## Setting the mean nearest-neighbour distance of ZrSi2N4 (R3m) by biaxial strain in the (0001) plane

The goal is the biaxial strain in the (0001) plane at which ZrSi2N4 (R3m) has a mean nearest-neighbour distance of 1.8825 Å, to within 0.0010 Å. Each run uses PBEsol in the unnamed code. Runs are possible only at 0, +1.2, +2.4 and +3.6 %.

At +1.2 %, the result is 1.8693 Å.
So far the result is too low. We know that stretching a crystal usually moves its atoms apart. That points to +2.4 %, which gives 1.8755 Å.
A straight line through the last two results points to +3.8 %. The nearest setting we can use is +3.6 %. It gives 1.8824 Å.
That is within the tolerance, so no further run is needed. Total: three runs.